This part of the report searches 9 crystals of space group P4mm for one with an elastic constant C33 of 242.0 GPa, within 7.0 GPa, and the elastic constant C33 of each candidate is calculated in turn with MACE-MPA-0 in MACE. From earlier calculations, the volume per atom is available for every candidate, as shown in the following table.

| candidate | volume per atom (Å³) |
|---|---|
| FeCoNi9Pt | 11.5 |
| TaWSi2Ge2 | 14.9 |
| Mn2Ni3Pd3N2 | 12.4 |
| TiCuRuW | 14.3 |
| FeCoNiPt | 12.8 |
| CsRbICl | 49.5 |
| CoIr2RuSi8 | 14.9 |
| Al2CoAg | 14.4 |
| HfTaNbRu3 | 16.4 |

The choice of candidates was guided by earlier results for crystals of space group P4mm, which show that those with a larger volume per atom mostly have a lower elastic constant C33.

The search begins with CoIr2RuSi8, for which the calculation gives 210.0 GPa.

As this is too low, a crystal with a smaller volume per atom was needed, so FeCoNi9Pt (volume per atom of 11.5 Å³) came next and gave 310.5 GPa.

A straight line through the last two results puts the target at a volume per atom of about 13.8 Å³. Of the remaining candidates, TiCuRuW comes closest with 14.3 Å³, and it gives 246.0 GPa.

As this falls within the allowed deviation from 242.0 GPa, this crystal is the one that was sought, and the search stopped here.